Search over pressure for a prescribed band gap of Mg2SeS (P3m1)

Objective: find the pressure at which the band gap of Mg2SeS (P3m1) reaches 4.002 eV within 0.020 eV. Each run is an HSE06@PBE calculation in GPAW 26.7.0. The geometries are those obtained from an earlier relaxation with PBE. Runs are available only at the following settings: 0, 1, 2 and 4 GPa.

The first run is made at 0 GPa and gives 3.671 eV. The first run used a setting at one end of the available range and gave a value below the target. Only settings on one side remain. The next run uses 1 GPa and gives 3.761 eV.

A straight line through the last two runs reaches the target at about 3.7 GPa. The nearest available setting is 4 GPa, which gives 4.007 eV. This meets the target within the tolerance, which concludes the search.